Mean nearest-neighbour distance of TaNbN2 (P-3m1) as a function of shear strain between [1-100] and [0001]

The question is at which shear strain between [1-100] and [0001] the mean nearest-neighbour distance of TaNbN2 (P-3m1) comes to 2.201 Å to within 0.001 Å. It is answered by calculations with MACE-MPA-0 in MACE 0.3.16. Calculations can be carried out at the following settings only: 0, +0.75, +1.5 and +2.25 %.

At 0 % the first result is 2.206 Å.

The first run used an end setting of the range and its result was too high, so only settings on one side remain. The next is +0.75 %, which gives 2.200 Å.

That lies within the tolerance, and no further runs are needed.

Interpolation between runs: exactly 2.201 Å at about +0.625 %.